For YN (rock salt), I searched for the share of Y replaced by In that brings the lattice parameter a to 4.87 Å ± 0.01 Å. All runs used rev-vdW-DF2 in CP2K. My runs are restricted to a fixed set of settings, namely 0, 25, 50, 75 and 100 %.

The first run, at 0 %, gave 4.90 Å. Because the first result was too high at the extreme setting, only one side of the range is left to search. I took 50 % next and obtained 4.83 Å. From a straight line through the last two runs I expected the target near 21 %. The run at 25 %, the nearest setting, gave 4.87 Å. At 25 % I obtained 4.87 Å, which meets the target. In total I needed three runs.